# Choosing the share of Ga replaced by Au that gives GaN (wurtzite) its target lattice parameter c

We seek the share of Ga replaced by Au at which GaN (wurtzite) has a lattice parameter c of 5.479 Å (tolerance 0.010 Å). The lattice parameter c is calculated with r2SCAN, using the unnamed code. The runs are restricted to 0, 5.56, 12.5 and 25 %, and no other settings are available.

We start at 5.56 % and obtain 5.211 Å.
Since the result falls short of the target and one run gives no direction, we next try 25 % and obtain 5.480 Å.
This is within the tolerance of the target, so the search ends here.
By interpolation, the setting for exactly 5.479 Å is about 24.93 %.